The question here concerns ZrSiO4 (I4_1/amd): for what pressure is its density equal to 4.74 g/cm³, within 0.02 g/cm³? I address it with rigid-ion Morse, as implemented in LAMMPS. The available data are limited to the settings 0, 5, 10 and 20 GPa.

At 0 GPa, the starting point, the result is 4.65 g/cm³. It is known that pressure raises the density. With the current value too low, this points me towards 5 GPa, where the result is 4.74 g/cm³. This lies within the tolerance of the target, so I end the search here, after two runs.